The shear modulus of crystals of space group R3m that contain fluorine and the search for a set value

The task: find, among 10 crystals of space group R3m that contain fluorine, one with a shear modulus of 54.44 GPa, to within 1.00 GPa. Each candidate is calculated separately with SevenNet-0 in SevenNet. From earlier calculations, the volume per atom of each candidate is known:

```
candidate  volume per atom (Å³)
CaZrO2F2                 12.798
LuYO2F2                  12.955
BaHfO2F2                 14.857
Sr2ClF3                  20.623
Ca2ClF3                  17.269
CaTiO2F2                 11.524
PrYO2F2                  14.588
CaHfO2F2                 12.472
Pb2ClF3                  21.733
BaZrO2F2                 15.201
```

In crystals of space group R3m that contain fluorine, volume per atom and shear modulus mostly move in opposite directions: a larger volume per atom goes with a lower shear modulus. Earlier results show this, and we use it here.

We start with Pb2ClF3. The result is 13.16 GPa. This is too low. So the next crystal should have a smaller volume per atom. We take PrYO2F2, with volume per atom 14.588 Å³. It gives 54.04 GPa. So the search ends with this crystal, close enough to 54.44 GPa.